# Finding the strain along [010] under uniaxial stress that gives Ti4CN3 (Cmmm) the wanted uniaxial stress

Which strain along [010] under uniaxial stress gives Ti4CN3 (Cmmm) a uniaxial stress of -4.501 GPa, within 0.500 GPa? Calculations with GFN1-xTB in tblite 0.8.0 settle this. The workflow accepts only -1.6, -0.8, +0.8 and +1.6 % as settings, so the answer has to come from this list.

At -0.8 %, the first calculation yields -2.385 GPa. The current value is too high. Physics tells us that more stretching needs more tensile stress. On that basis we pick -1.6 % next and get -4.777 GPa. That is close enough to the target of -4.501 GPa, and the search ends.